Target: volume per atom of Sn4PbTe5 (I4/mmm) equal to 33.351 Å³ (tolerance 0.070 Å³). Varied: biaxial strain in the (100) plane. Method: rSCAN, VASP. The permitted settings are 0, +1, +2 and +3 %. No other values can be requested.

Run 1: 0 %, result 32.906 Å³. +2 % is chosen next. The value so far is too low, and stretching a crystal usually gives it more volume. The run with +2 % gives 33.819 Å³. A linear estimate based on the last two runs gives +1.0 %. The closest available setting is +1 %. It yields 33.361 Å³. The result matches 33.351 Å³ within the tolerance. The search ends after three runs.